**Search among crystals that contain aluminium for a target degree of spin polarisation near the Fermi level**

Among 9 crystals that contain aluminium, the search looks for a degree of spin polarisation near the Fermi level of 98.7 %, allowing 4.0 %. Each candidate is calculated separately with PBE in CP2K. Previous calculations provide the following volume per atom for the candidates.

| candidate | structure | volume per atom (Å³) |
|---|---|---|
| TiAl3O6 | R3 | 9.3 |
| Ti3Al3Ru2 | Pmm2 | 15.1 |
| TiAl3N4 | Pm | 11.1 |
| AlGaCoPd | P4mm | 13.3 |
| TiAl2Co3 | P-3m1 | 12.0 |
| MnAl | P4/mmm | 13.5 |
| AlCoCu2 | P4mm | 12.0 |
| Al2CoCu | P4mm | 13.0 |
| AlCo2Ag | P4/mmm | 13.3 |

The search is guided by earlier results for crystals that contain aluminium, in which a larger volume per atom mostly came with a lower degree of spin polarisation near the Fermi level.

The search starts with AlCoCu2, which gives 11.0 %.

The result falls short of the target. Next comes TiAl3O6, whose volume per atom is smaller at 9.3 Å³. Result: 100.0 %.

The crystal meets the criterion, so no further candidate is needed. Total: two runs.